## Adjusting strain along the line at right angles to a shortest lattice vector under uniaxial stress to obtain a given film height for SnSb2Te4 (single layer)

Aim: the strain along the line at right angles to a shortest lattice vector under uniaxial stress that brings the film height of SnSb2Te4 (single layer) to 10.989 Å, within 0.010 Å. Method: PBEsol in VASP. I can run the calculations only at the following settings: 0, +1.5, +3 and +6 %.

I begin with a run at 0 % and obtain 11.017 Å.
Because the starting setting was already at the edge of the range and its result was too high, the search can only move in one direction. I take +3 % and obtain 10.888 Å.
With the target between the values at 0 % and +3 %, the next run is at +1.5 %. It yields 10.954 Å.
No available setting meets the tolerance. The target of 10.989 Å lies between the results for 0 % and +1.5 %, which are neighbouring settings, but neither result is close enough. The closer of the two is 0 %, at 11.017 Å. A straight line between the two results reaches 10.989 Å at about +0.7 %.